Goal: one of 10 crystals that contain niobium with a density of states near the Fermi level of 0.479 states/eV per atom, within 0.020 states/eV per atom. Candidates are calculated singly with r2SCAN+D3(BJ) in GPAW 26.7.0.

The candidates and their known mean atomic mass are as follows.

| candidate | structure | mean atomic mass (u) |
|---|---|---|
| NbPtTe2Se2 | Pm | 117 |
| NbWTe2Se2 | P3m1 | 115 |
| NbWSe3S | P3m1 | 91 |
| Nb2PdS6 | C2/m | 54 |
| NbBrN | Pmn2_1 | 62 |
| TaNbTe2Se2 | P3m1 | 114 |
| NbSnSe2S2 | Cm | 72 |
| NbSnSe4 | C2/m | 88 |
| NbSn2SeS5 | P3m1 | 63 |
| NbSbS4 | Cm | 57 |

For crystals that contain niobium, earlier results link a higher mean atomic mass to a higher density of states near the Fermi level in most cases. I pick candidates with this in mind.

For NbBrN, the first candidate, the density of states near the Fermi level comes out as 0.421 states/eV per atom.

That is too low, so I take a crystal with a higher mean atomic mass next: NbSnSe2S2, whose mean atomic mass is 72 u. It gives 0.412 states/eV per atom.

The result for NbSnSe2S2 moved away from the target, against the rule of thumb, so the mean atomic mass is not all that counts. I continue the search. Since the value falls short, the next candidate is NbSnSe4, whose mean atomic mass of 88 u is higher. The result is 0.408 states/eV per atom.

With NbSnSe4 the result went the wrong way, which shows that the mean atomic mass is not the only factor. I carry on. The next candidate, NbWSe3S, has a higher mean atomic mass of 91 u, since the last result was too low. It gives 0.471 states/eV per atom.

That matches the target of 0.479 states/eV per atom within the tolerance, and I stop after four runs.